For AlPt (P2_13), the pressure giving a shear modulus of 85 GPa within 1 GPa is searched for, using PBEsol as implemented in VASP. The settings considered here are restricted to 0, 2.5, 5 and 7.5 GPa.

The search is begun at 0 GPa, where 81 GPa is found.
The first calculation used the setting at one end of the range and gave a value below the target. The search was accordingly restricted to the remaining side, where 5 GPa yielded 88 GPa.
A linear estimate from the last two runs places the target near 2.9 GPa. The closest setting available is 2.5 GPa, and it yields 85 GPa.
With this value, the target of 85 GPa is met within the tolerance, so the search was ended after three runs.